### Finding the strain along [010] under uniaxial stress that gives Ti3Co2Si3 (Cmcm) its target density

Task for Ti3Co2Si3 (Cmcm): tune the strain along [010] under uniaxial stress until the density hits 5.36 g/cm³, within 0.01 g/cm³. All runs use PBEsol in VASP. The only settings we can calculate are -2.4, -1.2, 0, +1.2 and +2.4 %.

Starting point -1.2 %. Result: 5.44 g/cm³.

We know that stretching a crystal usually lowers its density. With the value too high, the next setting is 0 %, and it returns 5.41 g/cm³.

We fit a straight line to the last two runs, which hits the target near +2.0 %. The run at +2.4 %, closest to that, gives 5.36 g/cm³.

The value is close enough to 5.36 g/cm³, so the search closes after three runs.

All runs so far appear here in order:

```
strain (%)  density (g/cm³)
-1.2                   5.44
0                      5.41
2.4                    5.36
```